# Target Young's modulus among crystals that contain cadmium

We look among 11 crystals that contain cadmium for a Young's modulus of 34.7 GPa within 2.0 GPa, calculating one candidate after another with PET-OMat-S in UPET.

From earlier calculations, the candidates have the following mean nearest-neighbour distances.

| candidate | mean nearest-neighbour distance (Å) |
|---|---|
| LaCd2Ge2 (P-3m1) | 2.830 |
| MgBeCd2Se4 (Pmm2) | 2.448 |
| MgZnCd2Te4 (Pmm2) | 2.763 |
| MnCdCu4Sn2S8 (Amm2) | 2.357 |
| MgCdHgTe3 (P3m1) | 2.848 |
| Cd4HgTe4Se (R3m) | 2.814 |
| Al9CdFeMo (P-6m2) | 2.609 |
| Cd4TeSeS2 (Cm) | 2.633 |
| MnCd3O4 (Pm-3m) | 2.362 |
| MnCdPI (P3m1) | 2.727 |
| MgZn3Cd2O6 (P3m1) | 2.026 |

Among crystals that contain cadmium, a larger mean nearest-neighbour distance has mostly gone with a lower Young's modulus in earlier results, and the choice follows this.

1. Start with MnCdCu4Sn2S8: 64.2 GPa.
2. Too high. Next is Al9CdFeMo, whose mean nearest-neighbour distance is larger (2.609 Å). Result: 46.6 GPa.
3. A linear estimate places the target near a mean nearest-neighbour distance of 2.779 Å. Of the remaining candidates, MgZnCd2Te4 (2.763 Å) is closest and yields 37.5 GPa.
4. By a straight line through the last two results, the target lies at a mean nearest-neighbour distance of about 2.810 Å, so Cd4HgTe4Se (2.814 Å) is next: 36.5 GPa.

So this crystal is the one sought.